We search 13 crystals that contain manganese for one with a maximum atomic spin moment of 4.47 μB (to within 0.09 μB), calculating candidates one by one with PBE in Quantum ESPRESSO 7.5. We start from the volume per atom of the candidates, as found in earlier calculations.

```
candidate	structure	volume per atom (Å³)
Mn2TeSe	P3m1	29.14
Mn2ZnAl	P4/mmm	13.33
Mn2NiCuSb2	R3m	18.09
MgMnTe2	Pmn2_1	33.33
RbMnCuN2	P-4m2	16.67
MnCoNiPd	Pmm2	12.83
CsMnI3	P6_3/mmc	42.19
Na2MnCl4	Pbam	23.38
Mn6InGeC2	P4/mmm	11.52
Mn2ZnAl4Ni	Pmmm	13.37
Sc2MnSiN4	P-6m2	11.79
Mn2AlW	Heusler	12.79
Mg4MnS5	P3m1	22.89
```

Earlier results for crystals that contain manganese show that those with a larger volume per atom mostly have a larger maximum atomic spin moment, which guides our choice among them. We start with Sc2MnSiN4, which gives 3.40 μB. The result is below the target. Next is Mg4MnS5, with a larger volume per atom of 22.89 Å³, giving 4.17 μB. A linear estimate from the last two points suggests a volume per atom near 27.21 Å³. Of those left, Mn2TeSe, at 29.14 Å³, comes closest and yields 4.31 μB. Fitting a straight line to the last two results gives a volume per atom near 36.28 Å³. Running MgMnTe2, at 33.33 Å³, yields 4.34 μB. The value is too low, and CsMnI3, having a larger volume per atom of 42.19 Å³, is therefore examined. It gives 4.41 μB. With this result the crystal meets the target of 4.47 μB, and we stop after five runs.